For ScN (rock salt), the biaxial strain in the (110) plane that brings the density to 4.453 g/cm³ within 0.008 g/cm³ was sought through calculations with PBEsol in the unnamed code. Runs are restricted to the settings -0.75, 0, +0.75 and +1.5 %.

Initially, a value of 4.397 g/cm³ was obtained at 0 %.

The result up to this point was too low. This, together with the fact that stretching a crystal usually lowers its density, led to -0.75 % being calculated next, and 4.447 g/cm³ was obtained. The target of 4.453 g/cm³ was thus met within the tolerance, and no further runs were made.